A crystal with a set volume per atom, sought among crystals that contain silver

The 13 candidates are crystals that contain silver, and the aim is a volume per atom of 9.985 Å³ within 0.400 Å³. Calculations use PBE in Quantum ESPRESSO 7.5, one candidate per run. The mean atomic mass of each candidate is already known and is listed below.

| candidate | structure | mean atomic mass (u) |
|---|---|---|
| TiCoNiAg | P4mm | 68 |
| FeAgPd6 | P4/mmm | 100 |
| KIn2AgTe4 | I-4 | 111 |
| InAg | R-3m | 111 |
| ZnAgH3 | cubic perovskite | 35 |
| Hf2Ag2O5 | P4/mmm | 73 |
| Ni3Ag | Fm-3m | 71 |
| InAg3 | Cu3Au type | 110 |
| Cu3AgO2 | R-3m | 55 |
| Ni4CuAgSn2 | R-3m | 80 |
| Cu2AgPb | F-43m | 111 |
| CoCuAg2 | P-6m2 | 85 |
| NiCu2Ag | P4/mmm | 73 |

The choice was guided by earlier results for crystals that contain silver: where the mean atomic mass is higher, the volume per atom is mostly larger as well.

1. A first calculation, for Hf2Ag2O5, gives 14.731 Å³.
2. To bring the result down, Cu3AgO2 is calculated next, with a lower mean atomic mass of 55 u. It gives 14.674 Å³.
3. The result is too high, so a crystal with a lower mean atomic mass is taken next: ZnAgH3, with 35 u. It gives 9.805 Å³.

The target of 9.985 Å³ is met by this crystal. The search is complete after three runs.